A target effective electron mass among crystals of space group I-42m

Which of 10 crystals of space group I-42m has an effective electron mass of 0.309 mₑ, within 0.040 mₑ? Candidates are calculated one at a time with PBEsol using VASP 6.6.1.

Earlier calculations give the band gap for every candidate. They are listed here.

```
candidate   band gap (eV)
Rb2GaInSe4          1.909
KHf2BiO6            2.349
Zn2InAgS4           0.986
HfAl2PbO6           2.390
BaSrHf2O6           3.873
Al2GaBN4            2.979
CdCu2SiSe4          0.347
KLaSn2O6            1.694
LaScAl2O6           3.065
Al4AsP3             1.275
```

Candidates are chosen with one trend in mind. In earlier results for crystals of space group I-42m, those with a larger band gap mostly show a larger effective electron mass.

For Zn2InAgS4, the first candidate, the effective electron mass is 0.127 mₑ. This is too low. So a crystal with a larger band gap is next: Al4AsP3, with 1.275 eV. It gives 0.301 mₑ. The result is within the tolerance of the target. This crystal is the answer, found after two runs.